Solution: choosing among crystals that contain indium by minimum optical phonon frequency

Using PET-OMat-S in UPET, we calculate the minimum optical phonon frequency of 8 crystals that contain indium one by one until we find a minimum optical phonon frequency of 104 cm⁻¹ within 2 cm⁻¹.

The bulk modulus of every candidate is already known from previous calculations. The values are collected here:

```json
[
  {"candidate": "Sc2GaIn3N6", "structure": "Cm", "bulk modulus (GPa)": 158},
  {"candidate": "GaIn2SbN2", "structure": "Imm2", "bulk modulus (GPa)": 85},
  {"candidate": "InCu2BiSb2", "structure": "R3m", "bulk modulus (GPa)": 54},
  {"candidate": "Sc2AlIn2N5", "structure": "C2/m", "bulk modulus (GPa)": 177},
  {"candidate": "Al5In3Au4", "structure": "P-42m", "bulk modulus (GPa)": 81},
  {"candidate": "ScGaInBN4", "structure": "P2/m", "bulk modulus (GPa)": 111},
  {"candidate": "In2TeC", "structure": "R3m", "bulk modulus (GPa)": 44},
  {"candidate": "In4SbAs2P", "structure": "R3m", "bulk modulus (GPa)": 45}
]
```

Among crystals that contain indium, a higher bulk modulus has so far mostly gone with a higher minimum optical phonon frequency. This guides the choice of the next candidate.

We start with In4SbAs2P and obtain 29 cm⁻¹.

As the value falls short of the target, the next candidate is chosen with a higher bulk modulus. This is Sc2AlIn2N5 (177 GPa), which yields 105 cm⁻¹.

We have found the crystal we were looking for, after two runs.